We seek, among 13 crystals that contain zirconium, a crystal with a mean nearest-neighbour distance of 2.127 Å. A deviation of 0.030 Å is accepted. Each candidate is calculated separately with TPSS, using VASP 6.6.1. We already know the mean atomic mass of all candidates. It is listed below.

| candidate | structure | mean atomic mass (u) |
|---|---|---|
| Ba2ZrTiO6 | Fm-3m | 51 |
| ZrHf2AsC | R3m | 107 |
| ZrO2 | fluorite | 41 |
| Ba2ZrPbO6 | Fm-3m | 67 |
| ZrInCu2 | Heusler | 83 |
| ZrNb2VN4 | P3m1 | 48 |
| ZrTiO4 | P-4m2 | 34 |
| Zr3N4 | Fd-3m | 47 |
| Zr2HfTiO8 | P1 | 45 |
| ZrGeO4 | P-4m2 | 38 |
| CaZrP2 | R-3m | 48 |
| BaSrZrTiO6 | Pmm2 | 46 |
| SrZrO3 | R-3c | 45 |

Among crystals that contain zirconium, a higher mean atomic mass mostly goes with a larger mean nearest-neighbour distance. We use this to guide the search.

1. First, ZrGeO4 is calculated. Its mean nearest-neighbour distance is 1.969 Å.
2. Too low. We move to a higher mean atomic mass and select Ba2ZrTiO6, with 51 u. There the value is 2.188 Å.
3. Drawing a straight line through the last two points, we expect the target at a mean atomic mass of roughly 47 u. We take Zr3N4 (47 u), the nearest remaining. The result is 2.140 Å.

The search is complete after three runs. This is the crystal sought.